For Sr3AlN3 (P6_3/m), the thickness of a film with (0001) faces is sought at which the band gap equals 0.572 eV within a tolerance of 0.009 eV. The calculations use PBEsol in Quantum ESPRESSO 7.5. At settings other than 5.3, 8, 10.7 and 13.3 Å, no runs could be done.

The first run, at 10.7 Å, gives 0.598 eV. This value is too high. Since a single run does not indicate in which direction to proceed, a second run is made at 8 Å. It gives 0.634 eV. The step was in the wrong direction. Going to the opposite side, at 13.3 Å, gives 0.567 eV. The deviation from the target is now within the tolerance, and the search is concluded.